## Search over strain along [1-100] under uniaxial stress for a target volume per atom in Nb3Te4 (P6_3/m)

At which strain along [1-100] under uniaxial stress does the volume per atom of Nb3Te4 (P6_3/m) come to 26.188 Å³, within 0.020 Å³? Calculations with PBE in Quantum ESPRESSO 7.5 are used to answer this. Runs are possible at -3, -2, -1 and 0 % only, so the answer has to be one of these settings.

A first run is made at -1 % and gives 26.363 Å³. It is known that stretching a crystal usually gives it more volume. With the current value too high, this points to -3 %, and the result there is 26.142 Å³. Since the results at -3 % and -1 % bracket the target, -2 % is tried next and gives 26.244 Å³. None of the settings meets the tolerance. The results for -3 % and -2 %, which are neighbours, lie on either side of 26.188 Å³. Closest is -3 % with 26.142 Å³, and linear interpolation between the two places the target near -2.5 %.